# Which biaxial strain in the (0001) plane gives Ti4ZnSnN2 (P-6m2) the strain normal to the plane we want?

Using LDA in VASP 6.6.1, I look for the biaxial strain in the (0001) plane at which the strain normal to the plane of Ti4ZnSnN2 (P-6m2) equals 0.79 %, within 0.08 %. Runs are available at -1, -0.5, +0.5 and +1 % and at no other setting.

I start at +0.5 % and get −0.40 %. With the value too low, I look at what we know: a crystal that is stretched in a plane usually gets thinner across it. This points me to −0.5 %, and that run gives 0.41 %. According to a linear estimate from the last two runs, about −0.97 % should hit the target. The nearest available choice is −1 %. It yields 0.84 %. That is close enough to 0.79 %, and the search ends.